**A target mean nearest-neighbour distance among crystals of four elements**

Among 13 crystals of four elements, we look for one with a mean nearest-neighbour distance of 1.97 Å, to within 0.03 Å. Calculations use SevenNet-l3i5 in SevenNet, one candidate per run. Here are the candidates with their known mean atomic masses:

```
candidate	structure	mean atomic mass (u)
Li2NbBiO6	R-3	41
HfTi2Pb3Se9	Cmmm	107
ZnIn2GeO6	R-3	46
Al2InAsP2	P3m1	51
Al2In4P3N3	Cm	54
Al4Co3Ni2Ru3	P2/m	59
MgZnSiO4	I2_12_12_1	26
Zr2HfCN2	Immm	67
SnPbTeS	R3m	121
SiGeSn2O8	Imm2	39
Ti3Mo3Si2C4	P-3m1	45
ZrTiPb2O6	R3m	65
FeRuBi2O6	C2/m	67
```

For crystals of four elements, earlier results show that the mean nearest-neighbour distance is mostly larger where the mean atomic mass is higher. We let this guide the search.

1. The calculation for Al2In4P3N3, our first candidate, gives a mean nearest-neighbour distance of 2.14 Å.
2. The value is above the target. A lower mean atomic mass is therefore sought, and Li2NbBiO6 (41 u) is calculated next, giving 2.00 Å.

The value is within the tolerance, so the search ends with this crystal after two runs.